## Search for a specified minimum direct gap among crystals of space group R3m

The objective is to find, among 11 crystals of space group R3m, a crystal whose minimum direct gap is 2.627 eV within 0.090 eV. Each candidate is calculated separately with r2SCAN+rVV10 in VASP. Values of the volume per atom from earlier calculations are available for all candidates and are tabulated below.

```
candidate,volume per atom (Å³)
BiSbS3,25.2
GeS,20.4
ScSbTeSe2,27.4
SrTiO3,11.9
SnPb4TeS4,27.1
Ga2SeS,23.1
ScGaN2,12.9
ScGaTeSe2,25.1
PbSnS3,25.0
BiSbSe3,28.1
BiSbTe3,34.0
```

Within crystals of space group R3m, earlier results show a smaller minimum direct gap for most of those with a larger volume per atom. This serves as a guide in choosing among the candidates.

1. For SnPb4TeS4, the first candidate, the calculated minimum direct gap is 0.450 eV.
2. Since the result falls short of the target, the next candidate should have a smaller volume per atom. This is SrTiO3 (11.9 Å³), which gives 2.639 eV.

This crystal meets the target of 2.627 eV within the tolerance and is the one sought.